Which of the 9 crystals of two elements has a mean nearest-neighbour distance of 1.735 Å, within 0.020 Å? We calculate the mean nearest-neighbour distance of one candidate after another with rSCAN in VASP.

The mean atomic mass is already known for every candidate and is listed below:

| candidate | mean atomic mass (u) |
|---|---|
| HfSi (Cmmm) | 103.29 |
| GaAs (wurtzite) | 72.32 |
| MgS2 (P6_3/mmc) | 29.48 |
| Nb2As3 (C2/m) | 82.12 |
| PtP2 (Pa-3) | 85.68 |
| IrMo (WC type) | 144.09 |
| CaO (rock salt) | 28.04 |
| TaN (WC type) | 97.48 |
| Al2O3 (Cmc2_1) | 20.39 |

Within crystals of two elements, those with a higher mean atomic mass have in earlier results mostly shown a larger mean nearest-neighbour distance, so the mean atomic mass serves as a guide when choosing among the candidates.

1. The first candidate is Nb2As3, whose mean nearest-neighbour distance comes out at 2.573 Å.
2. Since the result is above the target, we turn to a crystal with a lower mean atomic mass, namely Al2O3 (20.39 u). It gives 1.721 Å.

This is the crystal we were looking for, so the search ends here after two runs.